To determine the pressure at which ZnNiN2Cl2 (Amm2) attains a density of 4.240 g/cm³, within 0.020 g/cm³, a series of rev-vdW-DF2 calculations was carried out in VASP. Only the settings 0, 2, 4 and 6 GPa can be examined, as the runs are restricted to these values.

At 0 GPa, the initial run yields 4.062 g/cm³. Because pressure raises the density, a result that is too low points to the side of the range where 2 GPa lies, and the run at that setting gave 4.235 g/cm³. This lies within the tolerance, and the search ended there.